Choosing pressure to set the change in volume per atom of ZnPt (P4/mmm)

Using PBE in VASP, I look for the pressure at which ZnPt (P4/mmm) reaches a change in volume per atom of -1.601 %, within 0.200 %. The settings I can compute are limited to 3, 6, 9 and 12 GPa.

At 9 GPa, the result is -4.491 %.

Too low so far. I probe 6 GPa to see which way the value moves, and obtain -3.129 %.

A linear estimate from the two latest runs gives about 2.6 GPa. The closest setting I can use is 3 GPa. It gives -1.641 %.

It matches the target of -1.601 % within the tolerance. Search complete.

For reference, I give the full list of runs in the order in which they were carried out.

```
pressure (GPa)	change in volume (%)
9	-4.491
6	-3.129
3	-1.641
```